The search concerned 9 crystals that contain antimony. An elastic constant C33 of 118.91 GPa, with a tolerance of 6.00 GPa, was to be found, and the candidates were calculated one at a time at the PBEsol level with VASP.

For each candidate, the mean nearest-neighbour distance was determined in earlier calculations. These values are listed in the following table.

\begin{tabular}{lr}
\hline
candidate & mean nearest-neighbour distance (Å) \\
\hline
In2Ni3Sb (P6/mmm) & 2.6003 \\
BaLiSb (P6\_3/mmc) & 3.0776 \\
InAlSb2 (P-4m2) & 2.7165 \\
Al2Ga3SbAs4 (R3m) & 2.4697 \\
SbAsO4 (I4\_1/a) & 1.8314 \\
BaAgSb (P6\_3/mmc) & 3.0423 \\
BaLiSb (P-6m2) & 3.0394 \\
BeSnSb2 (I-42d) & 2.5382 \\
NaIn3Sb2Te2 (P-4m2) & 2.8447 \\
\hline
\end{tabular}

The selection is guided by earlier results for crystals that contain antimony, in which a larger mean nearest-neighbour distance mostly went with a lower elastic constant C33.

The first candidate was InAlSb2, for which an elastic constant C33 of 69.24 GPa was obtained. Since the last result was too low, a candidate with a smaller mean nearest-neighbour distance was taken. For BeSnSb2 (2.5382 Å), 80.90 GPa was obtained. A linear estimate from the last two results placed the target at a mean nearest-neighbour distance of about 1.9570 Å. The nearest candidate left was SbAsO4 (1.8314 Å), which gave 185.16 GPa. A result above the target was obtained, so Al2Ga3SbAs4 was selected, having a larger mean nearest-neighbour distance of 2.4697 Å. The calculation gave 132.30 GPa. The search was ended without a match. From the results obtained so far and the rule by which the search was guided, the mean nearest-neighbour distance of the wanted crystal is expected to lie between 2.4697 Å and 2.5382 Å, but none of the untried candidates falls in that interval. The closest result was obtained for Al2Ga3SbAs4, with 132.30 GPa.